Selecting from crystals of space group Pmmn that contain germanium by formation energy

Here the search runs over 8 crystals of space group Pmmn that contain germanium, seeking a formation energy of -0.334 eV/atom within 0.010 eV/atom. We compute one candidate at a time, with PET-OMat-S in UPET. From earlier calculations, the candidates have these values of mean nearest-neighbour distance:

<table>
<tr><th>candidate</th><th>mean nearest-neighbour distance (Å)</th></tr>
<tr><td>TiNbSiGe</td><td>2.59</td></tr>
<tr><td>TiVSiGe</td><td>2.53</td></tr>
<tr><td>NiPtGe</td><td>2.39</td></tr>
<tr><td>SrLaPd4Ge4</td><td>2.71</td></tr>
<tr><td>Mn3Fe3Ge2</td><td>2.46</td></tr>
<tr><td>TiTaSiGe</td><td>2.58</td></tr>
<tr><td>HfTiGe2</td><td>2.67</td></tr>
<tr><td>Cu3Ge</td><td>2.59</td></tr>
</table>

Among crystals of space group Pmmn that contain germanium, a larger mean nearest-neighbour distance has mostly gone together with a lower formation energy in earlier results, and we use this to choose.

We calculate TiNbSiGe first and obtain -0.407 eV/atom.

That is too low, so next we take a crystal with a smaller mean nearest-neighbour distance: TiTaSiGe, whose mean nearest-neighbour distance is 2.58 Å. It gives -0.336 eV/atom.

This is the crystal we were looking for, and the search ends here.